**Finding a crystal with a set electron affinity among single layers**

Which of 11 single layers reaches an electron affinity of 1.987 eV, within 0.050 eV? We answer this with vdW-DF2 in SIESTA 5.4.2, calculating one candidate at a time. The calculations start from structures already relaxed with PBEsol.

Each candidate already has a band gap from earlier calculations. The table collects these values.

```
candidate	band gap (eV)
As2O3	4.344
CrIBr2	1.503
As2S3	1.962
CrBr3	1.751
HfS3	1.194
ZrHf3S12	1.183
ZrS3	1.205
ZrHfS6	1.187
As2Se3	1.440
CrI3	1.314
Zr3HfS12	1.189
```

Among single layers, a larger band gap mostly goes with a smaller electron affinity, according to earlier results. The search uses this to pick candidates.

CrI3 comes first and gives an electron affinity of 4.368 eV. That is too high, so the next candidate has a larger band gap: As2O3, at 4.344 eV. It gives 1.996 eV. This crystal reaches the target of 1.987 eV within the tolerance, and the search stops.